Calculations in UPET with PET-MAD-S 1.6 are used here. They should find the biaxial strain in the (0001) plane at which BaSi2 (CdI2 type) reaches a volume per atom of 25.36 Å³, within 0.07 Å³. Each run must use one of the listed settings. These are -4.5, -3, -1.5 and 0 %.

First try: -3 %. This gives 24.52 Å³.

We know that stretching a crystal usually gives it more volume. The current value is too low. This points to 0 % as the next setting. The result is 25.36 Å³.

The result matches 25.36 Å³ within the tolerance. We stop here.